The goal is to find, among 13 crystals that contain scandium, one with a density of 4.74 g/cm³ ± 0.20 g/cm³. Each candidate is calculated with SCAN in VASP.

The table below lists the known mean atomic mass for every candidate.

```json
[
  {"candidate": "LaScF6", "structure": "P2/m", "mean atomic mass (u)": 37.23},
  {"candidate": "Ba2ScNbO6", "structure": "P4/mmm", "mean atomic mass (u)": 50.85},
  {"candidate": "NaScTe2", "structure": "I4/mcm", "mean atomic mass (u)": 80.79},
  {"candidate": "Sc2AlInO6", "structure": "P-6m2", "mean atomic mass (u)": 32.77},
  {"candidate": "K3ScCl6", "structure": "Fm-3m", "mean atomic mass (u)": 37.50},
  {"candidate": "ScRu2", "structure": "P6_3/mmc", "mean atomic mass (u)": 82.37},
  {"candidate": "ScGaSb2", "structure": "P3m1", "mean atomic mass (u)": 89.55},
  {"candidate": "ScS", "structure": "rock salt", "mean atomic mass (u)": 38.51},
  {"candidate": "ScAl3N4", "structure": "Cm", "mean atomic mass (u)": 22.74},
  {"candidate": "ScPt3", "structure": "Cu3Au type", "mean atomic mass (u)": 157.55},
  {"candidate": "Sc3Al3Ga2N8", "structure": "Pm", "mean atomic mass (u)": 29.21},
  {"candidate": "LuScAl2S6", "structure": "P2_1/c", "mean atomic mass (u)": 46.62},
  {"candidate": "LiScO2", "structure": "I4_1/amd", "mean atomic mass (u)": 20.97}
]
```

Among crystals that contain scandium, a higher mean atomic mass has mostly gone with a higher density in earlier results. The search uses this to pick candidates. Starting with LiScO2, we obtain a density of 3.45 g/cm³. Too low. The next candidate, Sc2AlInO6, has a higher mean atomic mass of 32.77 u and gives 4.66 g/cm³. With this result, the sought crystal is found and the search is complete.